## Screening crystals of space group Cmcm by formation energy

Task: find, among 12 crystals of space group Cmcm, a crystal whose formation energy is -0.451 eV/atom (tolerance 0.100 eV/atom). Method: PBEsol, program: SIESTA, one candidate per run. The following table lists the mean nearest-neighbour distance of each candidate, known from earlier calculations.

| candidate | mean nearest-neighbour distance (Å) |
|---|---|
| ZrV2C | 2.27 |
| BiCN2F | 1.72 |
| MgZr2O5 | 2.03 |
| K4Sb3 | 3.26 |
| MgHf2O5 | 2.01 |
| CsCuO | 2.21 |
| KAuO2 | 2.18 |
| MgTi2O5 | 1.89 |
| MnGa6 | 2.51 |
| AgAuO2 | 2.13 |
| Na2SnO3 | 2.09 |
| LaAu | 3.07 |

In earlier results for crystals of space group Cmcm, the mean nearest-neighbour distance and the formation energy mostly rise together: a larger mean nearest-neighbour distance, a higher formation energy. This trend guides the search among the candidates.

KAuO2 is calculated first and gives -0.832 eV/atom. To raise the result, ZrV2C is taken next, with a larger mean nearest-neighbour distance of 2.27 Å. It gives -0.381 eV/atom. The result is within the tolerance, so this is the crystal that was looked for.